The aim was to find the biaxial strain in the (001) plane at which the minimum direct gap of Sr2Sb2S3O2 (C2/m) reached 1.20 eV, within 0.01 eV. Calculations with PBEsol in VASP were used. Runs were possible only at -2.4, -1.2, 0, +1.2 and +2.4 %.

A first calculation at −1.2 % returned 1.14 eV. The value was below the target. With a single run the direction was unknown, so a second run followed at +1.2 %, giving 1.04 eV.

The last two results, joined by a straight line, pointed to about −2.6 %. The nearest setting was −2.4 %, which gave 1.21 eV. This was close enough to 1.20 eV to end the search. In total it took three runs.